We ask which of 11 crystals of space group P2_1/m has a band gap of 0.730 eV, within 0.030 eV. The band gap is calculated with LDA in FLEUR, one candidate at a time. Structural relaxation had been carried out beforehand with rev-vdW-DF2, and these structures were used without change.

Each candidate's mean atomic mass, known beforehand, appears in the table below.

| candidate | mean atomic mass (u) |
|---|---|
| GeSnS2 | 64 |
| Ge2SeS | 64 |
| HfTiTeSe3 | 98 |
| TiSnTeSe3 | 89 |
| PtSnSe4 | 105 |
| Mo2Te3Se | 109 |
| HfPtSe4 | 115 |
| SrSnO2 | 60 |
| Ge2TeSe | 88 |
| CdSnO2 | 66 |
| SnPbO2 | 89 |

The choice of candidates is guided by earlier results for crystals of space group P2_1/m, in which a higher mean atomic mass usually came with a smaller band gap.

For SnPbO2, the first candidate, the calculated band gap is 0.527 eV.

That falls short of the target, which points to a lower mean atomic mass. The next candidate is Ge2TeSe (88 u), and it yields 0.187 eV.

The result for Ge2TeSe moved away from the target, against the rule of thumb, so the mean atomic mass is evidently not all that matters. The search continues. Since the value is too low, we move to a crystal with a lower mean atomic mass, namely CdSnO2 at 66 u. Its result is 0.550 eV.

Being below the target, this result leads us to SrSnO2, which has a lower mean atomic mass of 60 u. The calculation returns 1.646 eV.

Being above the target, this result leads us to GeSnS2, which has a higher mean atomic mass of 64 u. The calculation returns 0.730 eV.

That crystal meets the target within the tolerance, so the search concludes here, having taken five runs.